This entry documents a search among 9 crystals that contain sulfur for a mean nearest-neighbour distance of 2.809 Å (tolerance 0.030 Å), evaluating candidates individually with PBEsol in VASP. For every candidate, the mean atomic mass is available in advance, as shown here.

| candidate | structure | mean atomic mass (u) |
|---|---|---|
| YNbSN2 | P-6m2 | 48.4 |
| In4Te3S3 | P1 | 93.8 |
| RuPbSO3 | Amm2 | 64.7 |
| Cd6TeSe4S | P3m1 | 95.8 |
| MgZn3Se2S2 | P3m1 | 55.3 |
| Ba2SnS3 | P-3m1 | 81.6 |
| Cs2PtS2 | Immm | 105.0 |
| Cs2CdSeSO6 | R3m | 53.2 |
| LaCuPS | P4/nmm | 66.4 |

The choice of candidate is guided by earlier results for crystals that contain sulfur: where the mean atomic mass is higher, the mean nearest-neighbour distance is mostly larger as well. The first candidate is LaCuPS, with a mean nearest-neighbour distance of 2.625 Å. This result is too low. A crystal with a higher mean atomic mass is therefore next. This is In4Te3S3, with a mean atomic mass of 93.8 u. It gives 2.543 Å. For In4Te3S3, the value departed from the target against expectation, which indicates that the mean atomic mass is not the only relevant factor. Since the result is below target, Cs2PtS2 is chosen for its higher mean atomic mass of 105.0 u. It gives 2.811 Å. This value lies within the tolerance, which identifies the crystal sought. The search stops after three runs.